Setting the mean nearest-neighbour distance of MnGa2SiO6 (P-6m2) through the pressure

The task was to find, by calculation with PET-OMat-S in UPET, the pressure at which MnGa2SiO6 (P-6m2) has a mean nearest-neighbour distance of 1.8549 Å within 0.0010 Å. Keep in mind that we can run it at 0, 3, 6 and 9 GPa, and at no other setting.

At 0 GPa, the first calculation gave 1.8616 Å. Up to now the value is too high. It is known that pressure usually brings the atoms closer together. Following that, the search moves on to 3 GPa, where the result is 1.8549 Å. That meets the target within the tolerance, so there was no need to go further. In all, the search used two runs.